## Screening crystals of space group P-3m1 that contain copper for a wanted value of the elastic constant C33

Which of 9 crystals of space group P-3m1 that contain copper has an elastic constant C33 of 190.7 GPa, within 6.0 GPa? The elastic constant C33 is calculated for one candidate at a time with EAM in LAMMPS 22 Jul 2025. Earlier calculations give the volume per atom for every candidate, as the following table shows.

| candidate | volume per atom (Å³) |
|---|---|
| Cu9Au2Pt | 12.6 |
| CoCuPd | 12.8 |
| CoCu | 11.5 |
| Al2CuPt | 16.7 |
| Co2NiCu3 | 11.4 |
| Cu5Pt | 12.2 |
| AlCu2Pt | 13.2 |
| Co3Cu2 | 12.9 |
| Fe8Ni3Cu | 11.5 |

A guide for the search comes from earlier results for crystals of space group P-3m1 that contain copper. Within this group, a larger volume per atom mostly goes with a lower elastic constant C33.

We start with Cu5Pt. Its elastic constant C33 comes out as 236.7 GPa.

Because the last result exceeds the target, AlCu2Pt is taken next for its larger volume per atom of 13.2 Å³. Its result is 99.2 GPa.

Joining the last two results by a straight line gives a volume per atom of roughly 12.5 Å³ for the target. The nearest candidate left is Cu9Au2Pt (12.6 Å³), and it gives 179.8 GPa.

The search ends here without a match. From the results so far and the rule that guided the search, the wanted crystal should have a volume per atom between 12.2 Å³ and 12.6 Å³, but none of the untried candidates falls in that range. The closest result was that of Cu9Au2Pt, with 179.8 GPa.